Search over pressure for a target band gap of As2Se3 (C2/m)

This section determines the pressure for which As2Se3 (C2/m) has a band gap of 0.41 eV, with a tolerance of 0.02 eV. The calculations were done with VASP at the rev-vdW-DF2 level. Permitted settings for the runs: 0, 1.5, 3 and 4.5 GPa.

The search starts at 4.5 GPa, with a result of 0.15 eV. Run 1 was made at an extreme setting. Its result falls short of the target, which leaves the settings on one side as the only candidates. 3 GPa follows and yields 0.26 eV. The linear estimate is 1.0 GPa. The next run is therefore at 1.5 GPa, and it gives 0.40 eV. This is within the tolerance, and the search ends.

All runs are summarised below in the order of execution.

| pressure (GPa) | band gap (eV) |
|---|---|
| 4.5 | 0.15 |
| 3 | 0.26 |
| 1.5 | 0.40 |